The question here is simple: which biaxial strain in its plane gives WS2 (single layer) a band gap of 1.846 eV, to within 0.030 eV? We answer it step by step with PBEsol calculations in GPAW. We are limited to a fixed set of settings here, namely 0, +0.75, +1.5 and +3 %, so no other values can be chosen.

A first run at 0 % returns 1.940 eV. Our first run sat at one end of the range of settings, and the value it gave was too high. The only way forward is towards the other end, so we try +1.5 % next and obtain 1.661 eV.

If we draw a straight line through the last two results, it meets the target at roughly +0.51 %. We therefore run at +0.75 %, the closest available setting, and get 1.833 eV. This is within the tolerance, so the search ends here.